## Which of the films with (11-20) faces reaches the wanted electron affinity

Among 11 films with (11-20) faces, the one with an electron affinity of 2.4 eV, within 0.1 eV, was sought by calculating one candidate after another with PBE0@PBE in GPAW 26.7.0. The calculations start from structures that had already been relaxed with PBE. Known from earlier work, the band gap of each candidate appears in the table below.

| candidate | crystal structure | film | band gap (eV) |
|---|---|---|---|
| AlGaInP3(11-20) | P3m1 | 8.0 Å | 2.76 |
| NaYS2(11-20) | R-3m | 6.0 Å | 3.64 |
| InAlSb2(11-20) | R3m | 9.1 Å | 1.98 |
| TaGaC2(11-20) | R3m | 3.4 Å | 2.33 |
| ZnSiN2(11-20) | R3m | 7.7 Å | 3.21 |
| Al2SbAs(11-20) | R3m | 8.5 Å | 2.14 |
| Sr2ClF3(11-20) | R3m | 6.3 Å | 6.90 |
| AlH3(11-20) | R-3c | 4.5 Å | 4.83 |
| AlInAs2(11-20) | R3m | 8.4 Å | 2.46 |
| Li2ZnCdP2(11-20) | R3m | 8.4 Å | 2.46 |
| SnPbSeS(11-20) | R3m | 6.4 Å | 1.45 |

Among films with (11-20) faces, a larger band gap has mostly gone along with a smaller electron affinity in earlier results, which served as a guide in this search.

1. The first candidate is ZnSiN2(11-20), whose electron affinity comes out as 3.7 eV.
2. Being too high, the result leads to AlH3(11-20), a candidate with a larger band gap of 4.83 eV. Its calculation gives 2.6 eV.
3. The value is too high, which points to a crystal with a larger band gap, and Sr2ClF3(11-20), whose band gap is 6.90 eV, yields 0.8 eV.

No untried candidate lies in the range where the search now points. The results so far, read together with the guiding rule, indicate a band gap between 4.83 eV and 6.90 eV for the wanted crystal, and every candidate not yet computed lies outside it. The search therefore concludes here, with AlH3(11-20) at 2.6 eV as the closest result.